Target for this search: a bulk modulus of 166 GPa, within 8 GPa, among 11 crystals that contain hafnium. The candidates are calculated one by one with PET-OMAD-S in UPET 0.3.1. Earlier calculations provide the volume per atom for every candidate, as given in the following table.

| candidate | volume per atom (Å³) |
|---|---|
| HfSe2 (P2_1/c) | 22.13 |
| Zr3HfSi8 (Amm2) | 16.20 |
| HfW2N3 (P-3m1) | 10.40 |
| BaSrHf2O6 (P4/mmm) | 14.03 |
| Hf3TiSi2C6 (P31m) | 13.01 |
| ZrHfIn2 (Pmc2_1) | 22.10 |
| HfTi4N5 (R-3m) | 9.71 |
| ZrHf3Ga2 (Fmm2) | 19.27 |
| HfTi3Ge2 (I4mm) | 16.55 |
| Zr2HfC2N (P3m1) | 12.27 |
| HfTeS (F-43m) | 26.61 |

Earlier results for crystals that contain hafnium show that those with a larger volume per atom mostly have a lower bulk modulus. This trend guides the choice of candidates here.

The first calculation, for HfW2N3, yielded 355 GPa. The value lies above the target. The next calculation was for ZrHfIn2, which has a larger volume per atom (22.10 Å³), and the result was 101 GPa. A linear estimate from the last two results placed the target at a volume per atom of about 19.11 Å³. The nearest candidate left was ZrHf3Ga2 (19.27 Å³), which gave 109 GPa. The value lies below the target. The next calculation was for Zr3HfSi8, which has a smaller volume per atom (16.20 Å³), and the result was 128 GPa. The result falls short of the target. The next candidate is therefore BaSrHf2O6, whose volume per atom is smaller at 14.03 Å³. Its result was 164 GPa. The result matches the target of 166 GPa, so this is the crystal that was looked for. The search took five runs.